In this part I wanted to find out which of 13 crystals that contain lutetium has a minimum direct gap of 3.02 eV, within 0.10 eV. I calculated the minimum direct gap for one candidate at a time with PBEsol in VASP 6.6.1.

For each candidate, the formation energy is known from earlier calculations, as shown in the following table.

```
candidate     structure  formation energy (eV/atom)
KLuS2              R-3m                     −1.8820
Lu2AlGaO6          C2/m                     −3.0827
La4LuYO9             Cm                     −3.5241
LuSF               R-3m                     −2.9228
RbLuAsI             R3m                     −1.2037
Lu2YScO6         P4/mmm                     −2.7746
Ba3Lu2O6         I4/mmm                     −3.1049
LuAlN2           P4/mmm                     −1.4054
CaLuScTe2Se2       P2/m                     −1.5816
Na2LuAgI6         Fm-3m                     −1.0911
LuScInN3           Imm2                     −1.2603
Lu2YAlO6            R-3                     −3.3955
KLuHf2Se6          Amm2                     −1.2063
```

Since earlier results for crystals that contain lutetium show that a higher formation energy mostly means a smaller minimum direct gap, I used the formation energy to decide where to look next.

The first candidate I calculated was LuAlN2, and its minimum direct gap came out as 0.90 eV. Because the result was too low, I looked for a lower formation energy and chose Lu2AlGaO6 at −3.0827 eV/atom. I got 3.78 eV. From a linear estimate based on the last two results, the target should lie near a formation energy of −2.6401 eV/atom. The closest remaining candidate was Lu2YScO6, at −2.7746 eV/atom, which gave 0.60 eV. A straight line through the last two results puts the target at a formation energy of about −3.0091 eV/atom. Of the candidates left, LuSF (−2.9228 eV/atom) comes nearest, and it gave 3.02 eV. I took this crystal as the answer, having made four runs.